Adjusting the biaxial strain in the (001) plane to set the density of Hg4Se3S (P-43m)

For Hg4Se3S (P-43m), we searched for the biaxial strain in the (001) plane yielding a density of 7.65 g/cm³ within 0.01 g/cm³, with each run calculated at the PBE+D3(BJ) level in CP2K. Runs can be carried out only at -2.4, -1.2, 0, +1.2 and +2.4 %, with no intermediate settings.

The first run, at 0 %, gives 7.71 g/cm³.

It is known that stretching a crystal usually lowers its density. As the value reached so far is too high, the search moves to the side this points to, where +2.4 % gives 7.65 g/cm³. Since this is within the tolerance, the search is complete after two runs.